The aim is to find the biaxial strain in the (10-10) plane at which the minimum direct gap of AlN (wurtzite) reaches 6.40 eV, to within 0.02 eV. Calculations with GLLB-SC in GPAW are used for this. Each structure had first been relaxed with PBEsol. The choice of setting is confined to -1.6, -0.8, 0, +0.8 and +1.6 %.

The first run, at 0 %, gives 6.45 eV. This is too high, and one run does not show which way to move, so a second run is made at -0.8 %. It gives 6.52 eV. A straight line through the last two runs reaches the target at about +0.57 %. The nearest available setting is +0.8 %, which gives 6.37 eV. Neither 0 % nor +0.8 %, adjacent among the available settings, lands within the tolerance of the target value, though 6.40 eV lies between their results. Closest: +0.8 %, giving 6.37 eV. Interpolating linearly gives roughly +0.50 %.